Searching crystals that contain aluminium for a target band gap

I searched 10 crystals that contain aluminium for a band gap of 1.713 eV, allowing 0.090 eV either way, calculating one candidate at a time with PBEsol+D3(BJ) in the unnamed code.

Earlier calculations give the volume per atom for all candidates. I list them below.

| candidate | structure | volume per atom (Å³) |
|---|---|---|
| AlAgO2 | R-3m | 10.7 |
| ZnAlGaO4 | R3m | 10.2 |
| Al2O3 | R-3 | 8.8 |
| AlAgO2 | P6_3/mmc | 10.7 |
| CaAl2 | cubic Laves | 20.0 |
| LuAl2 | cubic Laves | 18.1 |
| ScAl2Ag3O6 | C2/m | 11.5 |
| AlGaIn2O6 | R3 | 10.7 |
| AlB3P2N2 | Pmm2 | 12.1 |
| AlAuS2 | P6_3/mmc | 18.4 |

For crystals that contain aluminium, the earlier data suggest a pattern: the volume per atom and the band gap mostly move in opposite directions. So when I needed a smaller band gap, I looked at candidates with a larger volume per atom. I started with AlB3P2N2, whose band gap came out as 0.570 eV. Too low. I picked Al2O3 next, with a smaller volume per atom of 8.8 Å³, and obtained 5.995 eV. Following a straight line through the last two results leads to a volume per atom of about 11.4 Å³. I ran ScAl2Ag3O6, the nearest remaining candidate at 11.5 Å³, and obtained 1.719 eV. The value is close enough to 1.713 eV, so this crystal is the one I wanted, found after three runs.